# Tuning the band gap of SnO (Pmn2_1) by number of layers

At which number of layers does the band gap of SnO (Pmn2_1) come to 1.656 eV, within 0.040 eV? We answer this with calculations using rVV10 in Quantum ESPRESSO 7.5. Calculations were possible only at 1, 2, 3 and 4 layers.

The search begins at 2 layers, with a result of 2.066 eV.
The value is above the target. With only one run we cannot tell which direction helps, so we try 4 layers as well, which gives 1.640 eV.
Since the result now agrees with the target within the tolerance, no further runs are needed.